The aim is the biaxial strain in the (10-10) plane at which the density of Al3Sb2As (P3m1) comes to 4.11 g/cm³, within 0.01 g/cm³. The runs use revTPSS in VASP. The accessible settings are limited to -3, -2, -1 and 0 %.

Starting at 0 %, the value is 4.05 g/cm³. The current value is too low, and stretching a crystal usually lowers its density. This points to -1 % as the next setting. It gives 4.11 g/cm³. This is within the tolerance, so the search ends.